**Choosing among crystals of space group P4/mmm by their densities**

The task is to find, among 10 crystals of space group P4/mmm, one whose density is 9.45 g/cm³ to within 0.20 g/cm³. Each candidate is calculated separately with PBEsol in VASP 6.6.1. Each candidate's mean atomic mass is already available, as the table shows.

```
candidate  mean atomic mass (u)
Ca2ScBiO6                  43.0
TiCo2W                     87.4
Sn4Se3S                    93.0
Li5AgSO2                   23.0
YSc5N6                     33.1
NbInSn2O6                  54.1
TiNbAl6                    37.8
ScTaSn2O6                  55.9
NbAl2Ir                    84.8
NbAl6W                     54.8
```

In crystals of space group P4/mmm, as earlier results show, the density is mostly higher where the mean atomic mass is higher. This points to which candidate to take.

The search starts with ScTaSn2O6, which gives 7.06 g/cm³.

The value falls short of the target, which points to a crystal with a higher mean atomic mass. NbAl2Ir has 84.8 u, and its calculation gives 9.36 g/cm³.

This crystal meets the target of 9.45 g/cm³ within the tolerance, so it is the one we wanted.